**AuSbSeS (R3m): setting the density by pressure**

The task: find the pressure at which the density of AuSbSeS (R3m) comes to 6.583 g/cm³, within 0.040 g/cm³. The runs use PBE+D3 in CP2K 2026.2. For this search, the available settings are 0, 1, 2, 3 and 4 GPa. Values in between cannot be calculated.

At 0 GPa, the first run gives 6.290 g/cm³. Here the result is too low. It is known that pressure raises the density. Following this, we try 2 GPa. It yields 6.652 g/cm³. Results at 0 GPa and 2 GPa bracket the target. We try 1 GPa, which lies between them, and get 6.475 g/cm³. Between 1 GPa and 2 GPa lies the target, 6.583 g/cm³. These two settings are neighbours. Yet neither result is within the tolerance. The nearer one is 2 GPa, giving 6.652 g/cm³. Drawing a straight line between them, the target is reached at about 1.6 GPa.